The Grüneisen parameter of LaSe (rock salt) as a function of share of Se replaced by P

For LaSe (rock salt), we seek the share of Se replaced by P at which the Grüneisen parameter comes to 1.68 within 0.01, using PBEsol calculations in VASP 6.6.1. Calculations are available only at 0, 25, 50, 75 and 100 %, so the answer must be chosen from these settings.

In the first run, at 100 %, the value obtained is 1.44. A value below the target at the extreme first setting leaves only the settings on one side. Of these, 75 % comes next and yields 1.48. The last step went the right way but not far enough, so the next run goes further, to 25 %. It gives 1.61. Still short of the target, the search continues in the same direction at 0 %, which yields 1.69. With this result inside the tolerance, the search stops.